Calculations with SevenNet-l3i5 in SevenNet, one candidate at a time, are to find which of 12 crystals of space group C2 has a formation energy of −0.7792 eV/atom within 0.0900 eV/atom. The volume per atom of each candidate, known from earlier calculations, is listed below.

| candidate | volume per atom (Å³) |
|---|---|
| Al3As2PO12 | 14.3 |
| Zr2HfTiN4 | 11.6 |
| ScInSi2O7 | 12.1 |
| ScGaSi2O7 | 11.2 |
| Li4AlGa2InO8 | 12.0 |
| Cu2As2O7 | 13.2 |
| Li2Ta2SiGeO10 | 12.7 |
| In4SeS5 | 23.5 |
| Ga2In3P5 | 24.1 |
| ScAlSi2O7 | 10.7 |
| K4IrRuO6 | 14.7 |
| YSc4GaN6 | 11.9 |

The choice is guided by earlier results for crystals of space group C2, in which the formation energy is mostly higher where the volume per atom is larger.

First, Li4AlGa2InO8 is calculated, giving −2.1019 eV/atom.

The result is too low, which points to a larger volume per atom. The next candidate is therefore K4IrRuO6, with a volume per atom of 14.7 Å³, and it gives −1.0919 eV/atom.

This result is too low, so a crystal with a larger volume per atom is taken next: In4SeS5, with a volume per atom of 23.5 Å³. It gives −0.5023 eV/atom.

After three runs, the search closes without a match. The guiding rule and the data gathered point to a volume per atom between 14.7 Å³ and 23.5 Å³, but none of the remaining candidates lies there. The nearest value obtained was that of In4SeS5, at −0.5023 eV/atom.